Among 12 crystals that contain ruthenium, I searched for one whose density equals 9.1 g/cm³ to within 0.2 g/cm³, using PBEsol calculations in VASP, one candidate at a time. The mean atomic mass of each candidate is already known and is listed in the following table.

| candidate | structure | mean atomic mass (u) |
|---|---|---|
| TiNiRu2Si4 | Pm | 52.6 |
| RuBiO3 | P4mm | 71.6 |
| Co2NiRu2Si10 | R3m | 44.0 |
| HfVRuN3 | I4mm | 62.1 |
| TiTaCo2Rh2Ru2 | Pmmm | 94.3 |
| PrRu3B2 | P6/mmm | 77.6 |
| Al2Co3Ru3 | P-6m2 | 66.7 |
| Ni3Pt2Ru3 | P4mm | 108.7 |
| Ru2B3 | P6_3/mmc | 46.9 |
| CoRu | P3m1 | 80.0 |
| Ta3Ru3SiGe2 | P-6 | 113.3 |
| Co2Ru | CdI2 type | 73.0 |

For crystals that contain ruthenium, earlier calculations show that the density mostly rises with the mean atomic mass: a higher mean atomic mass usually comes with a higher density. This guided my choice. The density of RuBiO3, the first candidate, is 9.5 g/cm³. The value is above the target. Moving to a lower mean atomic mass, I calculated Al2Co3Ru3, whose mean atomic mass is 66.7 u, and found 9.0 g/cm³. The search therefore ends here, with this crystal as the one sought.